We want the strain along [100] under uniaxial stress at which WMoN2 (Pmm2) has a volume per atom of 10.433 Å³, within 0.004 Å³. To find it, runs are made with SevenNet-0 in SevenNet 0.13.0. Only the settings -1.5, -0.75, 0, +0.75 and +1.5 % are available for calculation.

The search starts at 0 %. The result there is 10.412 Å³. As things stand the result is too low. We know that stretching a crystal usually gives it more volume, and this points towards +1.5 %. That setting gives 10.448 Å³. Drawing a straight line through the last two results, we expect the target at about +0.87 %. The nearest setting we can use is +0.75 %. It gives 10.433 Å³. That is close enough to the target to count, and the search ends here.